**BPO4 (I-4): setting the minimum direct gap by means of biaxial strain in the (001) plane**

At which biaxial strain in the (001) plane does BPO4 (I-4) attain a minimum direct gap of 7.64 eV, within a tolerance of 0.01 eV? Calculations with PBEsol in SIESTA are used to answer this. Calculations are available only at the following settings: 0, +0.75, +1.5 and +2.25 %.

A first calculation is carried out at +1.5 %. It gives 7.69 eV. The result lies above the target. To establish which way the value moves, a further run is made at +0.75 %. It yields 7.74 eV. A linear estimate based on the last two results places the target near +2.25 %. The run is made at the closest available setting, +2.25 %, and yields 7.64 eV. This result is within the tolerance, and the search ends after three runs.